The aim is to find, among 9 crystals that contain strontium, one with an effective hole mass of 0.193 mₑ to within 0.040 mₑ. Candidates are calculated one after another using PBEsol in GPAW. Values of the band gap, taken from earlier calculations, are shown for every candidate in the table.

```
candidate,band gap (eV)
SrCa3O4 (C2/m),3.5
SrSnO2 (P2_1/c),1.5
Sr6BiAsN2 (Fm-3m),0.3
SrO (rock salt),3.2
Rb2SrSnIBr5 (Pmmm),1.1
SrSi2PbO6 (P4/mmm),1.7
BaSrAg4O4 (I-4m2),1.6
Sr2PdTeO6 (I4/m),0.9
Sr2ZrO4 (I4/mmm),3.2
```

Previous results show a trend within crystals that contain strontium: a larger band gap mostly goes with a larger effective hole mass. The search uses this to choose.

As a starting point, Sr2ZrO4 is calculated, giving an effective hole mass of 1.487 mₑ.

Because the last result is too high, Sr6BiAsN2 is chosen next for its smaller band gap, 0.3 eV. It yields 0.162 mₑ.

Since its value falls within the tolerance, this crystal is the one sought.